The task is to find the biaxial strain in the (100) plane that brings the maximum zone-centre phonon frequency without LO shift of ZrPdS4 (P2/m) to 323.2 cm⁻¹. A deviation of up to 0.9 cm⁻¹ is accepted. We use rVV10 in VASP 6.6.1. We can compute results at -1.2, 0, +1.2 and +2.4 %, and at no other setting.

The search begins at +1.2 %, with a result of 316.3 cm⁻¹. This lies below the target. To learn which way to go, a second run follows at -1.2 %. It yields 326.1 cm⁻¹. By a linear estimate from the last two runs, the target lies near -0.5 %. The closest setting is 0 %. Its result is 321.7 cm⁻¹. No setting meets the target of 323.2 cm⁻¹. It falls between the results for -1.2 % and 0 %, which are neighbours. Both miss the tolerance. 0 % comes closest, at 321.7 cm⁻¹. Linear interpolation places the target near -0.4 %.